## Screening crystals of space group Imm2 that contain phosphorus by band gap

The aim is to find, among 11 crystals of space group Imm2 that contain phosphorus, a crystal whose band gap comes to 0.78 eV within 0.05 eV. The band gap of one candidate at a time is calculated with LDA in GPAW 26.7.0. Structural relaxation was done in a separate, earlier step with r2SCAN, and the values here were computed on the resulting structures.

Each candidate's mean atomic mass was already known, and these values are collected below.

```
candidate    mean atomic mass (u)
In3As2P                     87.55
Al2GaAs2P                   50.75
Ga2SbAs2P                   73.67
In5As3P2                    86.08
Al4B4SbAsP6                 33.36
Ga5As3P2                    63.53
GaIn2P3                     65.38
Al3AsP2                     36.30
Ga3Sb2P                     80.61
Ga3AsP2                     57.67
Al2GaP2N                    33.27
```

The choice of candidates followed a trend seen in earlier results for crystals of space group Imm2 that contain phosphorus, where a higher mean atomic mass mostly comes with a smaller band gap.

The first candidate is In5As3P2, which gives 0.00 eV.

To bring the value up, the search turns to Ga3AsP2, which has a lower mean atomic mass of 57.67 u. Its result is 1.18 eV.

From a straight line through the previous two points, the target should correspond to a mean atomic mass of about 67.30 u. The candidate nearest to this is GaIn2P3, with 65.38 u, which gives 0.62 eV.

Drawing a straight line through the two most recent results places the target near a mean atomic mass of 63.18 u. The nearest remaining candidate is Ga5As3P2 (63.53 u), which yields 0.81 eV.

This crystal is therefore the one the search was looking for, found after four runs.